So, for Cu2AgAuSn2 (I4mm): which biaxial strain in the (100) plane brings its density to 10.195 g/cm³, to within 0.010 g/cm³? We'll work it out with PET-MAD-S 1.6, using UPET 0.3.1. The runs are limited to -1, 0, +1 and +2 %, with nothing in between.

The first run, at 0 %, gives 10.121 g/cm³. The value so far is too low, and we know that stretching a crystal usually lowers its density. That points us to -1 %, which gives 10.201 g/cm³. That's within the tolerance of the target, so we can stop here. For the record, interpolation between the runs puts exactly 10.195 g/cm³ at about -0.92 %.